Task: find the biaxial strain in the (001) plane that gave Si3Ge4Sn (P-43m) a density of 4.57 g/cm³, to within 0.01 g/cm³. The calculations were done with PBEsol in VASP. Calculations were limited to the settings -2, -1, 0, +1 and +2 %.

The search started with a run at 0 %, which gave 4.48 g/cm³. Given a value that was too low, and given that stretching a crystal usually lowers its density, the search moved to −2 %. The calculation returned 4.59 g/cm³.

The results at −2 % and 0 % enclosed the target, so −1 % was chosen next. This gave 4.54 g/cm³. No setting met the target. The results for −2 % and −1 %, two neighbouring settings, bracketed 4.57 g/cm³, but both lay outside the tolerance. The nearest was −2 % at 4.59 g/cm³, and linear interpolation between them put the target at roughly −1.6 %.